Finding the strain along [100] under uniaxial stress at which TiSi (Pnma) reaches a wanted volume per atom

Using VASP with LDA, we search for the strain along [100] under uniaxial stress at which the volume per atom of TiSi (Pnma) equals 14.02 Å³, allowing 0.02 Å³. Runs can be performed at -3.6, -2.4, -1.2 and 0 %, but not at any intermediate setting.

At −3.6 %, the first result is 13.97 Å³.
So far the value is too low. We know that stretching a crystal usually gives it more volume, so the search continues with −2.4 % and obtains 14.05 Å³.
We close the search with −2.4 % as the best setting, at 14.05 Å³, though it is outside the tolerance. The target of 14.02 Å³ lies between the results for the neighbours −3.6 % and −2.4 %, and a straight line between them meets it at about −2.9 %.